For C (diamond), I want the thickness of a hydrogen-capped film with (110) faces that puts the minimum direct gap at 2.71 eV, within 0.02 eV. The runs use HSE06@PBE in GPAW 26.7.0. The calculations start from structures previously relaxed with PBEsol. I can give results for 5, 10.1, 15.1 and 20.1 Å only, since these are the settings at which runs are possible.

My first run is at 5 Å and yields 3.17 eV.

At the extreme setting used first, the computed value is too high. The remaining settings lie on a single side, and 15.1 Å is taken next. It gives 2.71 eV.

This is within the tolerance, so I stopped after two runs.